At which biaxial strain in the (100) plane does the band gap of CsAuBr2Cl (Cm) reach 0.44 eV, to within 0.01 eV? Calculations with PBEsol in GPAW can answer that. The search is confined to -1, 0, +1 and +2 %, as these are the only settings at which runs can be made.

A first calculation is made at 0 %. It returns 0.30 eV. The value is below the target. With a single point the direction is unclear, so the next run is at -1 %, giving 0.20 eV. A straight line through the last two runs reaches the target at about +1.4 %. The nearest available setting is +1 %, which gives 0.37 eV. A linear estimate puts the target at about +1.8 %. With +2 % as the closest available setting, the calculation returns 0.44 eV. This lands close enough to the target of 0.44 eV, and the search stops there.